The task is to identify, from 11 crystals of space group R3m that contain carbon, a crystal whose formation energy equals 0.24 eV/atom within 0.06 eV/atom. I proceed candidate by candidate, calculating the formation energy with PBEsol in CP2K. For each candidate I already have the volume per atom from previous calculations, which the following table lists.

```
candidate    volume per atom (Å³)
TiSi4C5                    10.886
TiNbCN                     10.230
Si5C3                      12.147
TiVCN                       9.090
TiWSiC                     12.823
WSi4C5                     10.859
Ti2Mo2CN3                   9.784
TaSi4C5                    11.104
Nb5Ge2SnC2                 17.806
Zr2Si3Ge3C2                17.812
Ge2SnPb5C2                 25.886
```

To choose among the candidates, I rely on a trend seen in earlier results for crystals of space group R3m that contain carbon: where the volume per atom is larger, the formation energy is mostly higher as well.

The first candidate is TiSi4C5, with a formation energy of -0.17 eV/atom.

The result is below the target. Moving to a larger volume per atom, I took TiWSiC, at 12.823 Å³, which gives -0.42 eV/atom.

Contrary to expectation, TiWSiC moves the result away from the target. The volume per atom is thus only a partial guide, but I keep to the search. As the value is too low, I went on to Nb5Ge2SnC2, whose volume per atom of 17.806 Å³ is larger. The calculation gives 0.24 eV/atom.

This crystal is the one sought, and three runs were enough to find it.